Using PBEsol in VASP 6.6.1, we search for the biaxial strain in the (001) plane that gives CrMoO6 (Amm2) an in-plane stress of −1.5 GPa, within 0.3 GPa. At settings other than -1.5, -0.75, +0.75 and +1.5 %, no runs could be done.

The first run, at −1.5 %, gives −2.7 GPa. Up to this point the value was too low. It is known that more stretching needs more tensile stress, so the search moved to +0.75 % and obtained 1.4 GPa. A linear estimate based on the last two runs points to about −0.84 %. We therefore run at −0.75 %, the closest available setting, and obtain −1.4 GPa. The result lies close enough to −1.5 GPa to count as a match, and the search stopped here.